To answer at which biaxial strain in the (0001) plane the density of ZrTe2 (CdI2 type) reaches 6.78 g/cm³ within 0.01 g/cm³, runs with LDA in Quantum ESPRESSO 7.5 are carried out. Within this work, runs are possible at 0, +0.75, +1.5 and +2.25 % and at no other settings.

A first run is made at 0 % and gives 6.94 g/cm³. It is known that stretching a crystal usually lowers its density. With the present value too high, the next run therefore uses +0.75 %, which yields 6.86 g/cm³. The last two runs, joined by a straight line, place the target at about +1.50 %. At +1.5 %, the nearest setting to that, the result is 6.78 g/cm³. Here the tolerance is met, and the search stops after three runs in total.